## Screening films that contain antimony for minimum direct gap

This section identifies which of 8 films that contain antimony has a minimum direct gap of 0.7 eV, within 0.1 eV. The minimum direct gap is calculated for one candidate at a time with PBE in Quantum ESPRESSO 7.5. Values of mean nearest-neighbour distance for the candidates, obtained in earlier calculations, are collected in the table below.

```
candidate,crystal structure,film,mean nearest-neighbour distance (Å)
In3SbP2(100),I-4m2,4.4 Å,2.5655
GaInSb2(11-20),R3m,9.1 Å,2.7296
MgSb2O6(100),P4_2/mnm,7.1 Å,1.9756
AlGa3Sb2As2(11-20),P3m1,10.5 Å,2.5200
CaZrSb2(11-20),R-3m,4.2 Å,2.8979
Na3Li3Sb2(11-20),P3m1,10.1 Å,2.8867
In6BiSb3As2(11-20),–,"7 Å, As at the surface",2.8030
GaIn2SbP2(11-20),P3m1,4.3 Å,2.4836
```

Among films that contain antimony, a larger mean nearest-neighbour distance has in earlier results mostly gone together with a smaller minimum direct gap, and the selection follows this relation.

Calculated first, In6BiSb3As2(11-20) has a minimum direct gap of 0.5 eV. As the result falls short of the target, the next candidate has a smaller mean nearest-neighbour distance. This is GaInSb2(11-20), at 2.7296 Å, which gives 0.8 eV. This crystal thus meets the target of 0.7 eV within the tolerance and ends the search after two runs.